# Tuning the band gap of MgZn2HgS4 (P3m1) by thickness of a film with (11-20) faces

Target: a band gap of 2.00 eV for MgZn2HgS4 (P3m1), within 0.03 eV. Setting varied: thickness of a film with (11-20) faces. Method: PBEsol in VASP. Keep in mind that the calculations are available at 3.9, 5.9, 7.8 and 9.8 Å and at no other settings.

At 5.9 Å, the result is 2.20 eV. The value is above the target. With only one point we cannot tell the direction, so we try 3.9 Å, which gives 2.45 eV. Wrong direction. The next run is on the other side, at 7.8 Å, and yields 1.98 eV. This is acceptably close to the target of 2.00 eV, so the search is complete.